**Finding the biaxial strain in the (0001) plane that gives Al2GaN3 (P3m1) its wanted density**

This search asks at which biaxial strain in the (0001) plane Al2GaN3 (P3m1) reaches a density of 4.496 g/cm³, within 0.010 g/cm³. VASP 6.6.1 with rSCAN supplies the values. The available runs use -3, -2, -1 and 0 %, and nothing lies in between.

At 0 %, the first calculation yields 4.281 g/cm³.

At this point the value is too low. The next run uses −1 %, because stretching a crystal usually lowers its density, and it gives 4.351 g/cm³.

A linear estimate gives about −3.1 %. Since −3 % is the nearest available setting, we run it and get 4.499 g/cm³.

This meets the target of 4.496 g/cm³ within the tolerance, after three runs in total.

The next table sums up the runs in the order in which the text describes them.

| strain (%) | density (g/cm³) |
|---|---|
| 0 | 4.281 |
| −1 | 4.351 |
| −3 | 4.499 |